Which of 10 crystals of three elements has an effective electron mass of 0.41 mₑ, to within 0.03 mₑ? I answer it with rev-vdW-DF2 in VASP, one candidate after another. The band gap of each candidate is known from earlier calculations and appears in the table below.

```
candidate	structure	band gap (eV)
ZnSn2O3	P4mm	1.2
In2SeS	P-6m2	0.4
Hg2SO4	P2/c	1.8
Ge3SnO4	Pm	1.0
V2Sn3O8	C2	2.0
SrGeCl4	P4/nmm	3.0
Sc2B3N5	Fmm2	0.5
GeSnS4	P-3m1	0.5
W2Te3Se	Pmm2	0.7
AlIn7Se8	Cm	0.4
```

I let earlier results for crystals of three elements guide the choice. In those, the effective electron mass is mostly larger where the band gap is larger.

My first calculation is for ZnSn2O3 and gives 0.92 mₑ. Since the result lies above the target, I pick In2SeS, whose band gap is smaller at 0.4 eV. It gives 0.09 mₑ. A straight line through the last two results puts the target at a band gap of about 0.7 eV. Of the crystals left, W2Te3Se comes nearest (0.7 eV), and it gives 0.48 mₑ. The value is too high. Next is Sc2B3N5, with a smaller band gap of 0.5 eV, and it gives 0.43 mₑ. This lies within the tolerance, so the search ends with this crystal after four runs.